This entry records a search over biaxial strain in the (001) plane for CdGeH2O4 (Pm). The target is a density of 5.592 g/cm³, within 0.007 g/cm³, and each run is a MACE-MPA-0 calculation in MACE. The available runs cover -1, -0.5, 0, +0.5 and +1 % and nothing in between.

The run at +1 % comes out at 5.448 g/cm³.

At this point the value was too low, and it is known that stretching a crystal usually lowers its density. Following that, I tried +0.5 %, which gave 5.484 g/cm³.

By a linear estimate from the last two runs, the target lies near -1.00 %. I run the closest available setting, -1 %, and get 5.593 g/cm³.

So the answer is -1 %, where the value is 5.593 g/cm³, close enough to 5.592 g/cm³. I needed three runs.